# Searching crystals of two elements for a crystal with the wanted Debye temperature

The question is which of 13 crystals of two elements has a Debye temperature of 446 K, within 10 K. I calculate the Debye temperature with PBEsol in the unnamed code, one candidate at a time. Earlier calculations give the mean nearest-neighbour distance for each candidate, listed below.

```
candidate,structure,mean nearest-neighbour distance (Å)
Al3Pd5,Cmmm,2.5553
NbTe2,CdI2 type,2.7830
CuPt8,I4/mmm,2.7023
Al2Mo,P6/mmm,2.5798
TiAg3,P4/mmm,2.8203
In2Co,P4/mmm,2.6411
Al3Ag,P4/mmm,2.8196
NaSb,P2_1/c,3.0343
AlAg,NiAs type,2.7690
Ca2Sb,I4/mmm,3.1696
LaP,rock salt,2.9893
LaZn,CsCl type,3.1946
RhSi,P2_13,2.4754
```

I let earlier results for crystals of two elements guide the choice. In those, the Debye temperature is mostly lower where the mean nearest-neighbour distance is larger.

1. The first candidate is TiAg3, with a Debye temperature of 255 K.
2. That is too low, so I take a crystal with a smaller mean nearest-neighbour distance next: RhSi, whose mean nearest-neighbour distance is 2.4754 Å. It gives 478 K.
3. From the last two results, a straight line gives about 2.5249 Å for the mean nearest-neighbour distance. I take Al3Pd5 (2.5553 Å), the nearest candidate left, and get 340 K.

The search stops here. Going by the results and the rule that guides the search, the crystal we want has a mean nearest-neighbour distance from 2.4754 Å to 2.5553 Å. No remaining candidate falls there, and the nearest value I find is 478 K, for RhSi.